# Which value of the biaxial strain in the (001) plane gives NiPtGe2 (P2_1/m) the wanted in-plane stress

At which biaxial strain in the (001) plane does the in-plane stress of NiPtGe2 (P2_1/m) come to -2.07 GPa, within 0.20 GPa? We answered this with PBE calculations in VASP. Only -1, -0.5, +0.5 and +1 % are available as settings for the runs.

The first run, at -0.5 %, gives -1.06 GPa.

It is known that more stretching needs more tensile stress. The result so far was too high, so the next setting was -1 %. This gave -2.16 GPa.

This lies within the tolerance, which ends the search after two runs.